# Setting pressure so that InCuO2 (P6_3/mmc) has the wanted volume per atom

Search over pressure for InCuO2 (P6_3/mmc): the volume per atom should come to 13.50 Å³ within 0.04 Å³. Calculations: PBEsol, VASP 6.6.1. Calculations can be done at 0, 2, 4 and 8 GPa only.

Run 1 at 0 GPa yields 13.69 Å³.

The value so far is too high. Since pressure lowers the volume per atom, the next setting is 2 GPa, which gives 13.48 Å³. That lies close enough to the target of 13.50 Å³, and the search stops here after two runs.